At which pressure does the lattice parameter a of BiSbTe2Se (R3m) reach 4.180 Å within 0.007 Å? Determined by calculations with PBE+D3(BJ) in GPAW 26.7.0. Of all settings, only 0, 1.5, 3 and 6 GPa can be used for runs.

At 6 GPa: 4.102 Å. Current value: too low. Because pressure usually shortens the lattice parameters, the search moves to 3 GPa and obtains 4.165 Å. Still short of the target after a step the right way. At 0 GPa, further on, the result is 4.238 Å. The target lies between the results at 0 GPa and 3 GPa, so next 1.5 GPa: 4.200 Å. The target 4.180 Å lies between the results for 1.5 GPa and 3 GPa, yet both miss the tolerance. The nearest is 3 GPa, at 4.165 Å. Interpolating linearly gives roughly 2.4 GPa.